### A survey of crystals with the spinel structure for a chosen shear modulus

Calculations with MACE-MPA-0 in MACE are used to identify which of 11 crystals with the spinel structure reaches a shear modulus of 60 GPa, within 4 GPa, by taking the candidates one at a time. From earlier calculations, we know the mean nearest-neighbour distance of each candidate. The values are collected in the table below.

| candidate | mean nearest-neighbour distance (Å) |
|---|---|
| Al2CuO4 | 1.94 |
| Lu2CdS4 | 2.61 |
| TiNi2O4 | 1.92 |
| Zr2SiN4 | 1.93 |
| CaY2Se4 | 2.85 |
| Zr2AuSe4 | 2.62 |
| La2CdS4 | 2.72 |
| CrIn2O4 | 2.14 |
| Lu2HgS4 | 2.64 |
| Lu2ZnS4 | 2.48 |
| Mg2SiO4 | 1.80 |

In earlier results for crystals with the spinel structure, a larger mean nearest-neighbour distance has mostly been accompanied by a lower shear modulus. We use this trend to decide which of the candidates to examine. We start with Mg2SiO4, for which the calculation gives 109 GPa. Being above the target, the result points toward a larger mean nearest-neighbour distance, so we calculate CrIn2O4 (2.14 Å) and find 34 GPa. From the last two points, a straight line reaches the target at a mean nearest-neighbour distance of about 2.02 Å. We therefore calculate Al2CuO4, whose mean nearest-neighbour distance of 1.94 Å is closest, and obtain 70 GPa. At this point the search comes to an end without finding the crystal it was after. Both the guiding rule and the earlier results indicate a mean nearest-neighbour distance between 1.94 Å and 2.14 Å, but among the candidates not yet tried there is none whose mean nearest-neighbour distance lies between these bounds. The closest of the computed values was that of Al2CuO4, namely 70 GPa.